The aim is to find the biaxial strain in the (0001) plane at which Si (P6_3/mmc) has a volume per atom of 20.97 Å³, to within 0.08 Å³. I use LDA in SIESTA. Available settings: 0, +1.2, +2.4 and +3.6 %. Calculations at other settings are not possible.

My first run is at 0 %. It gives 19.96 Å³. The value so far is too low. Since stretching a crystal usually gives it more volume, I moved to +1.2 %, which gives 20.36 Å³.

That moved toward the target without reaching it. The next run is further on, at +3.6 %, and gives 21.19 Å³. Fitting a straight line to the last two runs, I expect the target near +3.0 %. The run at +2.4 %, the nearest option, gives 20.77 Å³. Outcome: no suitable setting. +2.4 % and +3.6 % are neighbouring settings whose results enclose 20.97 Å³, but each misses the tolerance. Best of the two is +2.4 % (20.77 Å³). By linear interpolation the target would be met at about +3.0 %.

Below are the runs described above, listed from first to last.

```
strain (%),volume per atom (Å³)
0,19.96
1.2,20.36
3.6,21.19
2.4,20.77
```